# Finding the pressure that gives Mg3ZnO4 (P4/mmm) a target lattice parameter a

For Mg3ZnO4 (P4/mmm), the goal is a lattice parameter a of 3.03 Å within 0.01 Å, and PET-OMat-S calculations in UPET are used to find the pressure that achieves it. Because the runs could be performed only at 0, 5, 10 and 20 GPa, the search for the wanted value is restricted to these settings.

The first run, at 20 GPa, gives 2.92 Å. The value so far was too low. Because pressure usually shortens the lattice parameters, the next run used 10 GPa, which gave 2.97 Å. A straight line through the last two runs reaches the target at about −2.0 GPa. The nearest available setting is 0 GPa, which gives 3.03 Å. This meets the target of 3.03 Å within the tolerance, and the search stops.